Which of 13 crystals with the zinc-blende structure has a band gap of 2.73 eV, within 0.10 eV? We calculate the band gap for one candidate at a time with r2SCAN+rVV10 in VASP 6.6.1. From earlier calculations, the formation energy of each candidate is already known, and the table below lists these values.

```
candidate  formation energy (eV/atom)
TlI                             -0.70
GeSn                             0.03
CO                               2.36
ZnSe                            -0.82
HgS                             -0.23
PbO                             -1.00
CdS                             -0.81
GeC                              0.30
BN                              -1.43
SiSn                             0.16
GeS                              0.13
ZnS                             -1.02
GePb                             0.26
```

Within crystals with the zinc-blende structure, earlier results show the formation energies and band gaps mostly moving in opposite directions, with a higher formation energy usually meaning a smaller band gap. This is what guides our choice.

1. The first candidate is BN, and its band gap comes out as 4.94 eV.
2. The result is above the target, so we pick a crystal with a higher formation energy. GeSn, at 0.03 eV/atom, gives 0.00 eV.
3. Drawing a straight line through the last two points, we expect the target at a formation energy of roughly -0.78 eV/atom. CdS, with -0.81 eV/atom, is nearest among those left. Its result is 1.50 eV.
4. The result is below the target, so we pick a crystal with a lower formation energy. PbO, at -1.00 eV/atom, gives 0.53 eV.
5. With PbO, the result went away from the target, contrary to the rule of thumb. Clearly the formation energy is not the whole story, but we continue. To bring the result up, we choose ZnS, whose formation energy is lower at -1.02 eV/atom. The calculation gives 2.72 eV.

This is the crystal we were looking for, and the search ends here.